# Among crystals that contain zinc, one crystal with the wanted shear modulus

The aim is to find, among 12 crystals that contain zinc, one with a shear modulus of 23.1 GPa within 0.8 GPa. Candidates are calculated one at a time with PET-OMAD-S in UPET 0.3.1. Values of volume per atom from prior calculations are available for all candidates:

| candidate | volume per atom (Å³) |
|---|---|
| Mg3ZnSe4 (Cm) | 25.2 |
| Zn5Te3Se2 (Cm) | 25.6 |
| ZnHgS2 (P-4m2) | 22.0 |
| ZnAl7 (P4/mmm) | 16.0 |
| ZnHgSe2 (P-4m2) | 25.4 |
| ZnCd3HgTe5 (P1) | 33.0 |
| SrZn2P2 (P-3m1) | 19.9 |
| ZnSiSb2 (R3m) | 27.3 |
| ZnCd2S3 (P3m1) | 22.8 |
| SrZn4Cu (Cmmm) | 17.2 |
| ZnBeCd4Te4Se2 (P3m1) | 29.2 |
| ZnCd3TeSe2S (Cm) | 27.1 |

Earlier results for crystals that contain zinc show that those with a larger volume per atom mostly have a lower shear modulus. This guides the choice of candidates.

Starting with ZnSiSb2, the result is 18.9 GPa.

Since the result is too low, Mg3ZnSe4 is chosen next for its smaller volume per atom of 25.2 Å³. The result is 15.0 GPa.

The result for Mg3ZnSe4 moved away from the target, contrary to the rule of thumb. The volume per atom therefore does not decide the matter alone. The search continues. Since the result is too low, SrZn2P2 is chosen next for its smaller volume per atom of 19.9 Å³. The result is 44.9 GPa.

A straight line through the last two results puts the target at a volume per atom of about 23.8 Å³. Of the candidates left, ZnCd2S3 comes nearest (22.8 Å³), and it gives 20.9 GPa.

A linear estimate places the target at a volume per atom of about 22.5 Å³. Among the remaining candidates, ZnHgS2 is nearest with 22.0 Å³, and its result is 23.4 GPa.

This matches the target of 23.1 GPa within the tolerance, so the search is complete.